# Target mean nearest-neighbour distance of AlGa2Sb2As (P3m1): search over biaxial strain in the (0001) plane

Runs with WC in GPAW determine at which biaxial strain in the (0001) plane the mean nearest-neighbour distance of AlGa2Sb2As (P3m1) comes to 2.562 Å, within 0.001 Å. No settings other than 0, +0.5, +1 and +1.5 % are available for runs.

At 0 % the result is 2.556 Å. So far the result is too low, and because stretching a crystal usually moves its atoms apart, the search moves to +1 %: 2.567 Å.

By a straight line through the last two runs, the target lies near +0.55 %. At +0.5 %, the nearest available setting, the result is 2.562 Å. The result is within the tolerance, and the search stops.